## Biaxial strain in the (0001) plane and the minimum direct gap of MgGeN2 (P3m1)

The aim is to find the biaxial strain in the (0001) plane at which the minimum direct gap of MgGeN2 (P3m1) reaches 1.34 eV, within 0.02 eV. This is determined by calculations with HSE06 in VASP. The crystal structures were relaxed beforehand with PBEsol, a different method from the one used for these values. Results may be obtained at -0.8, 0, +0.8 and +1.6 %, but not at intermediate or other settings.

The first run, at +1.6 %, gives 1.25 eV. The value from the first run was too low, and that run already used an extreme setting. So the search can only go one way. 0 % comes next and gives 1.45 eV. A linear estimate from the last two runs places the target near +0.88 %. The closest available setting is +0.8 %, which gives 1.35 eV. As this is within the tolerance of the target value, no further runs were made. The search required three runs.